Finding the biaxial strain in the (11-20) plane that gives Li8HfO6 (R-3) a chosen in-plane stress

The task is to find the biaxial strain in the (11-20) plane at which Li8HfO6 (R-3) has an in-plane stress of -5.55 GPa, within 0.50 GPa, using PBEsol in Quantum ESPRESSO. Calculations are available only at -2.4, -1.2, +1.2 and +2.4 %.

The first run, at +1.2 %, gives 2.38 GPa. So far the result is too high, and more stretching needs more tensile stress. The search therefore continues with -2.4 %, giving -5.38 GPa. The search therefore ends, since the result is within the tolerance.